**La4Zr3O12 (R-3) and share of Zr replaced by Hf: a step-by-step search for a wanted formation energy**

In this example we want to find the share of Zr replaced by Hf at which the formation energy of La4Zr3O12 (R-3) comes to -3.571 eV/atom, within 0.006 eV/atom. We answer this with calculations using PBEsol in CP2K. Only 0, 33.3, 66.7 and 100 % are available as settings for the runs, and any answer must be chosen from among them.

To get started, we calculate at 0 % and obtain -3.501 eV/atom. Since the first run sat at the edge of the available settings and its value was too high, all remaining candidates lie on one side. Of these, 66.7 % comes next, and it gives -3.573 eV/atom. That result is close enough to the target, -3.571 eV/atom, and the search ends after two runs. Between the runs, the value would pass through exactly -3.571 eV/atom at about 64.8 %, according to interpolation.